## Search over share of Cs replaced by Rb for a wanted density of CsH (rock salt)

Calculations with PBEsol in VASP 6.6.1 determine the share of Cs replaced by Rb that brings the density of CsH (rock salt) to 3.0 g/cm³ within 0.1 g/cm³. Calculations can be run at 0, 25, 50, 75 and 100 % and at no other settings.

The first run, at 50 %, gives 3.2 g/cm³. The value is too high, and the direction is not yet known. A second run at 75 % gives 3.0 g/cm³. The search is complete after two runs, as this result lies within tolerance.